## Al2SnO5 (P-1): finding the right biaxial strain in the (001) plane for a target in-plane stress

We want the in-plane stress of Al2SnO5 (P-1) at 1.59 GPa, within 0.30 GPa, and need the biaxial strain in the (001) plane that gets us there. Method: PBE, program: GPAW 26.7.0. The available settings are limited to -1.6, -0.8, +0.8 and +1.6 %, and the answer must be sought among these.

We started at −1.6 % and got −3.61 GPa. −0.8 % is the next setting to try, since the current value is too low and more stretching needs more tensile stress. It comes out at −1.77 GPa.

Going by a linear estimate, about +0.66 %. The nearest setting is +0.8 %, giving 1.70 GPa. Close enough to 1.59 GPa, so we're done.